**WS2 (P6_3/mmc): setting the strain normal to the plane by biaxial strain in the (0001) plane**

The aim is to find the biaxial strain in the (0001) plane at which the strain normal to the plane of WS2 (P6_3/mmc) reaches −0.3 %, to within 0.1 %. Calculations with PBE+D3(BJ) in VASP 6.6.1 are used for this. No settings other than -2, -1, +1 and +2 % are available for calculation.

Starting at −1 % gives 0.3 %.

So far the value is too high. It is known that a crystal that is stretched in a plane usually gets thinner across it. Accordingly, +1 % is tried next and gives −0.3 %. This is within the tolerance, so the search ends.